## The minimum direct gap across crystals that contain aluminium and a match to the target

The question was which of these 9 crystals that contain aluminium reaches a minimum direct gap of 1.80 eV, give or take 0.10 eV. I worked through them one by one with SCAN in VASP. Here is the volume per atom for each candidate, taken from earlier calculations:

```
candidate  structure  volume per atom (Å³)
GaAl3N4           Cm                 10.61
NaAlTe2       I4/mcm                 29.03
AlIn2P3        I-4m2                 23.65
AlInSbAs        P3m1                 28.68
MgZrAl2O6     P4/mmm                  9.44
AlInAs2        P-4m2                 25.34
Y2AlInN4       P-4m2                 14.88
Y2AlGaN4         I-4                 12.98
ScAl2N3         P3m1                 11.69
```

For crystals that contain aluminium, previous results suggest that a larger volume per atom tends to mean a smaller minimum direct gap, and I picked candidates accordingly.

1. I started with Y2AlGaN4, whose minimum direct gap came out at 3.23 eV.
2. That was too high. I tried AlIn2P3 next, with a volume per atom of 23.65 Å³, which is larger, and found 1.75 eV.

So this is the crystal I was looking for, and I stopped after two runs.